**ScAlIn2N4 (Cm): mean nearest-neighbour distance controlled by strain along [100] under uniaxial stress**

Calculations with AM05, carried out in VASP 6.6.1, are used to find the strain along [100] under uniaxial stress that brings the mean nearest-neighbour distance of ScAlIn2N4 (Cm) to 2.0153 Å, within 0.0006 Å. Calculations are available only at the following settings: -2, -1, 0, +1 and +2 %.

Starting at 0 % yields 2.0090 Å. At this point the value is too low. From physics, stretching a crystal usually moves its atoms apart, so +1 % comes next, with a result of 2.0119 Å. The last two runs, joined by a straight line, point to roughly +2.2 %. +2 % is the closest setting available and yields 2.0149 Å. After three runs, the setting +2 % meets the target of 2.0153 Å with a result of 2.0149 Å.